## Control of transverse strain in RbCa4AsO3 (P-6m2) by strain along [0001] under uniaxial stress

The task is to determine the strain along [0001] under uniaxial stress at which the transverse strain of RbCa4AsO3 (P-6m2) reaches 0.17 %, within 0.02 %. This is addressed by calculations with PBE in Quantum ESPRESSO. Only the following settings can be evaluated: -1.6, -0.8, +0.8 and +1.6 %.

The first run, at +1.6 %, gives -0.14 %.

The value so far is too low. Since a crystal that is stretched in one direction usually shrinks across it, the next run uses -0.8 %, which gives 0.08 %.

Drawing a straight line through the two most recent results gives an estimate of about -1.78 %. At -1.6 %, the nearest setting available, the value is 0.16 %.

This meets the tolerance, and the search is complete after three runs.